### Finding the biaxial strain in the (010) plane that gives Si11Ge5 (Pm) the volume per atom we want

We want to find the biaxial strain in the (010) plane at which Si11Ge5 (Pm) has a volume per atom of 20.997 Å³, give or take 0.070 Å³. To get there, we run PBE in VASP. The runs are limited to -2, -1, 0, +1 and +2 %, with nothing in between.

Starting at −2 %, we get 20.692 Å³. So far the result is too low. The physics helps here: stretching a crystal usually gives it more volume. Following that, we pick −1 %, which comes out at 20.989 Å³. That does it: at −1 % we get 20.989 Å³, which meets the target of 20.997 Å³ after two runs.